**Screening crystals of space group Pmmm that contain copper for a target value of formation energy**

Which of 8 crystals of space group Pmmm that contain copper has a formation energy of -0.154 eV/atom, within 0.010 eV/atom? Calculations with PBE in the unnamed plane-wave code answer this, one candidate at a time. For each of the candidates, the volume per atom has been determined in previous calculations. The values are as follows.

```
candidate  volume per atom (Å³)
ZnInCuSb2                 23.66
Fe2Ni5Cu                  11.28
Al7Cu4Ru                  16.19
ZnGaCuSb2                 22.05
Zn2NiCu                   12.55
ZnTlCuSb2                 25.89
ZnAlCuSb2                 21.90
Al7Cu4Ir                  16.21
```

In earlier results for crystals of space group Pmmm that contain copper, the volume per atom and the formation energy have mostly risen together, so that a larger volume per atom points to a higher formation energy. This serves as a guide for the search. The first candidate is Al7Cu4Ru, whose formation energy comes out as -0.126 eV/atom. The value is above the target, and the next candidate is therefore Zn2NiCu, whose volume per atom of 12.55 Å³ is smaller. Its result is -0.160 eV/atom. That agrees with -0.154 eV/atom within the tolerance, so this crystal is the one we were looking for.